# Progress report: share of Zn replaced by Cd and the band gap of MgZn5O6 (P31m)

The question for MgZn5O6 (P31m) is at which share of Zn replaced by Cd its band gap reaches 0.14 eV, within 0.05 eV. I am answering it with PBEsol calculations in GPAW. My runs are restricted to 0, 20, 60, 80 and 100 %.

I started at 80 %, which gives 0.28 eV. This is too high. One run does not tell me which direction to go, so I made a second run at 20 %, which gives 0.74 eV. On a linear estimate through the last two runs, the target lies at about 98 %. I used 100 %, the nearest available, and obtained 0.16 eV. Since this is within the tolerance, no further runs were needed.